Finding a target volume per atom among crystals with the Heusler structure

Out of 8 crystals with the Heusler structure, we want one whose volume per atom comes to 10.866 Å³, with a tolerance of 0.300 Å³. The volume per atom is computed with PBEsol in VASP 6.6.1, one candidate after another.

We already know the mean atomic mass of all candidates. Here it is:

| candidate | mean atomic mass (u) |
|---|---|
| YbInAu2 | 170.5 |
| Mg2AgAu | 88.4 |
| ScInAu2 | 138.4 |
| FeCo2Ge | 61.6 |
| Li2CdPb | 83.4 |
| FeNi2Si | 50.3 |
| ZrGaNi2 | 69.6 |
| MnAlPt2 | 118.0 |

The choice is guided by what earlier results show for crystals with the Heusler structure: where the mean atomic mass is higher, the volume per atom is mostly larger as well.

1. The first candidate is ZrGaNi2, and its volume per atom comes out as 13.725 Å³.
2. Since the result is too high, the next candidate should have a lower mean atomic mass. We take FeNi2Si (50.3 u) and get 10.836 Å³.

This is the one we were looking for, found after two runs.